Tuning the lattice parameter b of HfTi3O8 (C2/m) by share of Ti replaced by Zr

At what share of Ti replaced by Zr is the lattice parameter b of HfTi3O8 (C2/m) equal to 6.3239 Å, within 0.0200 Å? PBEsol calculations in VASP 6.6.1 give the answer. The search is limited to 0, 33.3, 66.7 and 100 %, as runs at other settings are not possible.

At 33.3 % the result is 6.1772 Å.

That is too low, and one run does not show which way to go. A second run at 66.7 % gives 6.3280 Å.

The result lies within the tolerance, so no further run is needed.